**A worked example: the volume per atom of MgVBiO5 (P2_1/c) as a function of the biaxial strain in the (001) plane**

Here we want to know what biaxial strain in the (001) plane brings the volume per atom of MgVBiO5 (P2_1/c) to 14.78 Å³, within a tolerance of 0.03 Å³. Each step is a calculation with PET-OMat-S using UPET. Before you choose, check which settings are available. The calculations exist only for 0, +0.8, +1.6 and +2.4 %.

The first calculation, at 0 %, gives 14.59 Å³. So far the value is too low. Since stretching a crystal usually gives it more volume, the next setting should lie on the side this points to, so we try +0.8 %. It gives 14.72 Å³. That moved toward the target but fell short. The next run is at +1.6 %, further along, and gives 14.86 Å³. Neighbouring settings +0.8 % and +1.6 % bracket the target of 14.78 Å³, yet neither comes within the tolerance, so no setting works here. Of the two, +0.8 % comes closest, giving 14.72 Å³. Drawing a straight line between the two results, we would reach the target at about +1.14 %.

Below, each run from the steps above appears once, in the same order as in the text.

```
strain (%)	volume per atom (Å³)
0	14.59
0.8	14.72
1.6	14.86
```